Matching a target minimum optical phonon frequency within crystals of space group I-4

Calculations with PBEsol in VASP 6.6.1 are used, one candidate at a time, to find which of 14 crystals of space group I-4 reaches a minimum optical phonon frequency of 196.5 cm⁻¹, allowing 7.0 cm⁻¹.

Earlier calculations have already provided the mean nearest-neighbour distance of every candidate, summarised in the table that follows.

```json
[
  {"candidate": "CaAl2Se4", "mean nearest-neighbour distance (Å)": 2.47},
  {"candidate": "In2CdTe4", "mean nearest-neighbour distance (Å)": 2.81},
  {"candidate": "AlGaS5", "mean nearest-neighbour distance (Å)": 2.31},
  {"candidate": "LiZnPSe4", "mean nearest-neighbour distance (Å)": 2.30},
  {"candidate": "ZnBeGe2N4", "mean nearest-neighbour distance (Å)": 1.84},
  {"candidate": "Cd4HgSe5", "mean nearest-neighbour distance (Å)": 2.64},
  {"candidate": "ZrSi4C5", "mean nearest-neighbour distance (Å)": 1.92},
  {"candidate": "ZnCdSi2As4", "mean nearest-neighbour distance (Å)": 2.41},
  {"candidate": "BeSO4", "mean nearest-neighbour distance (Å)": 1.50},
  {"candidate": "LiSiBO4", "mean nearest-neighbour distance (Å)": 1.57},
  {"candidate": "ZnGa2S4", "mean nearest-neighbour distance (Å)": 2.29},
  {"candidate": "MgGaInTe4", "mean nearest-neighbour distance (Å)": 2.69},
  {"candidate": "Si5GeN8", "mean nearest-neighbour distance (Å)": 1.75},
  {"candidate": "BPS4", "mean nearest-neighbour distance (Å)": 1.95}
]
```

Earlier results for crystals of space group I-4 point to a tendency for the minimum optical phonon frequency to be lower when the mean nearest-neighbour distance is larger, and the search makes use of this.

1. Starting with Cd4HgSe5, the calculation gives 34.5 cm⁻¹.
2. The value is too low, which points to a smaller mean nearest-neighbour distance. The next choice, Si5GeN8 at 1.75 Å, yields 217.4 cm⁻¹.
3. Following a straight line through the last two results, the target should lie at a mean nearest-neighbour distance of about 1.85 Å. The nearest candidate still available is ZnBeGe2N4, with 1.84 Å, and it gives 197.3 cm⁻¹.

This result lies within the tolerance, and the crystal is the one sought.